Calculations with SevenNet-0+D3(BJ) in SevenNet 0.13.0, one candidate at a time, are used to find which of 14 crystals of three elements has a formation energy of -0.53 eV/atom, allowing 0.10 eV/atom.

What is known beforehand is the mean atomic mass of each crystal, listed in the table below.

| candidate | mean atomic mass (u) |
|---|---|
| ZnCd5O6 (P31m) | 60.29 |
| Sb4Te3Se3 (Pm) | 110.68 |
| Sc3InO6 (Pc) | 34.57 |
| SiCO4 (P6_3mc) | 17.35 |
| Cd4TeSe3 (P3m1) | 101.77 |
| Ca3BN3 (P4/mmm) | 24.72 |
| Sn3PbO8 (Cmmm) | 57.61 |
| Bi3SbTe6 (Pm) | 151.43 |
| ScBiO3 (Pmm2) | 60.39 |
| Ca4SiGe (P4/mmm) | 43.50 |
| NbAsO5 (Pnma) | 35.40 |
| NaTaO2 (P6_3/mmc) | 58.98 |
| YAlO3 (I4/mcm) | 32.78 |
| Au2BrCl (I4_1md) | 127.32 |

In earlier calculations on crystals of three elements, a higher mean atomic mass has mostly been accompanied by a higher formation energy, which gives the search a sensible direction. For Au2BrCl, the first crystal tried, the result is -0.21 eV/atom. That is too high, so the next candidate should have a lower mean atomic mass: Sb4Te3Se3, with 110.68 u. It gives -0.21 eV/atom. Being too high, the result points towards a lower mean atomic mass, so Cd4TeSe3 is tried next. Its mean atomic mass is 101.77 u, and it yields -0.51 eV/atom. That is within the tolerance, so this crystal is the one the search was looking for, found after three runs.